# Selection of a crystal by volume per atom from crystals that contain copper

A volume per atom of 17.79 Å³, to within 0.30 Å³, is the aim of a search among 12 crystals that contain copper. Candidates are calculated one at a time with PBE+U in VASP 6.6.1.

Each candidate is listed below with its mean atomic mass, known in advance.

| candidate | structure | mean atomic mass (u) |
|---|---|---|
| VMn3Cu4O8 | C2/m | 37.4 |
| VInCu2F7 | Imma | 38.7 |
| Mn3NiCu2O8 | R-3m | 34.2 |
| BaEu2Cu4Si16 | I4/mmm | 49.8 |
| SrVCuF6 | P-31c | 35.1 |
| K2CuSb | Cmcm | 65.9 |
| CrCuPtF6 | P-31c | 47.2 |
| MnCu4F7 | F-43m | 36.8 |
| GdCu5Ag | R-3m | 83.3 |
| RbNiCuF6 | C2/c | 35.7 |
| VCu2SiO5 | P2_1 | 31.8 |
| FeCuF4 | Pbcn | 32.6 |

The choice is guided by earlier results for crystals that contain copper, in which those with a higher mean atomic mass mostly have a larger volume per atom.

The search starts with VMn3Cu4O8, giving 10.97 Å³. The result falls short of the target, and a candidate with a higher mean atomic mass is therefore chosen, namely BaEu2Cu4Si16 (49.8 u). It yields 17.99 Å³. This crystal is therefore the one sought, and the search is ended.